# Selection of films that contain sulfur by electron affinity

Calculations with HSEsol in VASP 6.6.1 are made, one candidate after another, to find which of 11 films that contain sulfur reaches an electron affinity of 4.8 eV within 0.1 eV. These calculations start from structures that had been relaxed with PBE.

Listed below is the band gap of each candidate, as found in earlier calculations.

| candidate | crystal structure | film | band gap (eV) |
|---|---|---|---|
| Hg2SeS(11-20) | P3m1 | 4.3 Å | 2.2 |
| In2TeS(100) | Pmn2_1 | 8.5 Å | 1.8 |
| Cu2SnS3(010) | Cc | 5.8 Å | 0.9 |
| Zn3Se2S(10-10) | P6_3mc | 6.9 Å | 2.9 |
| PbSnS2(11-20) | R-3m | 4.2 Å | 2.1 |
| Zn2SeS(10-10) | P6_3mc | 6.8 Å | 2.6 |
| CdHgSeS(11-20) | P3m1 | 8.6 Å | 1.9 |
| CaMgS2(10-10) | R-3m | 5.6 Å | 3.0 |
| Li4SiGeS6(010) | Cm | 17.7 Å | 3.4 |
| SnS(110) | Pnma | 3.8 Å | 1.5 |
| Al2CS(11-20) | R3m | 10.4 Å | 1.7 |

Earlier results for films that contain sulfur show that those with a larger band gap mostly have a smaller electron affinity. This guides the choice of candidates. The first candidate is Li4SiGeS6(010), for which the electron affinity comes out as 3.3 eV. Since the value is too low, Al2CS(11-20) is calculated next, its band gap (1.7 eV) being smaller. The result is 3.6 eV. Being too low, this result points to a crystal with a smaller band gap. The choice falls on Cu2SnS3(010) (0.9 eV), which yields 4.8 eV. This crystal is the one sought, and the search concludes after three runs.